This section looks for the strain along [0001] under uniaxial stress that gives ZrWN2 (P-6m2) a volume per atom of 11.26 Å³, allowing a tolerance of 0.01 Å³. The calculations were carried out with PBE in VASP 6.6.1. The calculations were limited to the settings 0, +1, +2 and +3 %. Any answer therefore refers to one of these values rather than to a point in between.

Starting at 0 % gives a value of 11.13 Å³. It is known that stretching a crystal usually gives it more volume. As the result up to this point was too low, this pointed towards +1 %, which gave 11.19 Å³. A straight line through the last two runs reaches the target at about +2.2 %. The nearest available setting is +2 %, which gives 11.26 Å³. This lies close enough to the target of 11.26 Å³, and the search was therefore stopped after three runs.